### Finding the biaxial strain in the (110) plane that gives TiAl4Ni15 (P4/mmm) a set volume per atom

Question: at which biaxial strain in the (110) plane does the volume per atom of TiAl4Ni15 (P4/mmm) reach 10.84 Å³, within 0.02 Å³? Answered with PBEsol calculations in VASP. Only the settings -0.75, 0, +0.75 and +1.5 % are open for runs.

Initial setting 0 % gives 10.95 Å³. Current value: too high. It is known that stretching a crystal usually gives it more volume. This points to -0.75 % as the next setting, and it gives 10.85 Å³. That is near enough to 10.84 Å³, so the search ends after two runs.